Which of 13 crystals that contain iron has a net spin moment per atom of 0.264 μB, within 0.060 μB? We calculate the net spin moment per atom for one candidate at a time. Each run uses vdW-DF-cx in SIESTA. The atomic positions and cells had already been relaxed with PBEsol. The table below lists the density of states near the Fermi level of each candidate from earlier calculations.

```
candidate          DOS within 0.2 eV of the Fermi level (states/eV per atom)
Fe2NiPt2 (I4mm)                                                         0.92
CrFeGe (P6_3/mmc)                                                       0.82
CrFeCoNi (Pmm2)                                                         0.95
Fe2CoNi (Heusler)                                                       1.47
HfFeCoNi (Pmm2)                                                         0.94
Fe2NiCu (R-3m)                                                          0.86
Fe2O3 (R-3c)                                                            0.79
Fe5CoNi2 (Cmm2)                                                         1.05
Al2FeIr (Heusler)                                                       0.65
Mn2Fe2Ni (I4mm)                                                         1.55
Mn2FeNi3 (Pmmm)                                                         1.25
Fe2Co2Ni (I4mm)                                                         1.27
FeNiPdPt (P4/mmm)                                                       0.90
```

Earlier results for crystals that contain iron show a trend. Those with a higher density of states near the Fermi level mostly have a larger net spin moment per atom. We use this to choose the next candidate. The first candidate is HfFeCoNi. Its net spin moment per atom comes out as 0.901 μB. The last result is too high. We therefore try Al2FeIr, whose density of states near the Fermi level of 0.65 states/eV per atom is lower. This gives 0.053 μB. By a straight line through the last two results, we need a density of states near the Fermi level of about 0.72 states/eV per atom. Fe2O3 has 0.79 states/eV per atom, the nearest value left. Its result is 0.402 μB. The search ends here without a match. Based on the results so far and the rule that guided the search, the wanted crystal should have a density of states near the Fermi level between 0.65 states/eV per atom and 0.79 states/eV per atom. None of the untried candidates has a density of states near the Fermi level in that range. The closest result was that of Fe2O3, with 0.402 μB. The search took three runs in total.